### Search for the share of P replaced by As that yields a target lattice parameter a in TaWMoP3 (Amm2)

The share of P replaced by As at which the lattice parameter a of TaWMoP3 (Amm2) reaches 3.38 Å, within 0.01 Å, is determined from PBE calculations performed with CP2K. Calculations were restricted to 0, 33.3, 66.7, 83.3 and 100 %.

An initial run at 0 % yields 3.27 Å.

The value from the first run at an extreme setting was found to be too low, which left settings on one side only. 33.3 % was taken next and gave 3.30 Å.

The previous step brought the value closer to the target without reaching it. Continuing to 83.3 % gives 3.36 Å.

Linear estimation based on the last two runs gives a setting of about 100 %. The run at 100 %, the closest available, results in 3.38 Å.

The result falls within the tolerance, and the search was terminated at this point.